For ScZnInO4 (R3m), we search for the strain along [1-100] under uniaxial stress that gives a volume per atom of 12.581 Å³ within 0.010 Å³, calculating each setting with PBEsol in SIESTA. Keep in mind that calculations are available only at -3, -1.5, 0, +1.5 and +3 %, so the answer has to be one of these settings.

The calculation at 0 % comes out at 12.671 Å³.

So far the result is too high. Recall that stretching a crystal usually gives it more volume. Following that, we try -3 % next and obtain 12.574 Å³.

This meets the target of 12.581 Å³ within the tolerance, so no further runs are needed.

Interpolated between the runs we made, the setting for exactly 12.581 Å³ is about -2.78 %.